Our aim was to find a candidate among 14 crystals that contain hafnium with a density within 0.20 g/cm³ of 6.02 g/cm³. The calculations were done one crystal at a time in VASP with LDA.

For every candidate the mean atomic mass is already known, and we list it here.

```
candidate          mean atomic mass (u)
ZrHfN2 (P4/mmm)                      74
Cs2HfF6 (P-3m1)                      62
HfTa3Al2C2 (P3m1)                   100
LuHf2NbO8 (Cmm2)                     63
Hf2TiNbO8 (Cmm2)                     52
Hf2Ti7 (Amm2)                        77
Hf2TiAlC4 (Pmmm)                     60
HfTiH4 (P4/mmm)                      38
ZrHfV2W2 (Pmma)                     123
HfZn6W (P4/mmm)                      94
Zr3HfSe8 (P-43m)                     90
Hf3Co3Si2Ge (P-6)                    93
Zr2HfS6 (Immm)                       61
ZrHf3O8 (P2/m)                       63
```

To pick candidates, we used a trend from earlier results for crystals that contain hafnium. There, a higher mean atomic mass mostly comes with a higher density. The first candidate is Hf2Ti7, and its density comes out as 7.53 g/cm³. This is too high, so next we tried a crystal with a lower mean atomic mass: Cs2HfF6, whose mean atomic mass is 62 u. It gives 5.88 g/cm³. Since this is within the tolerance of the target, we can stop here.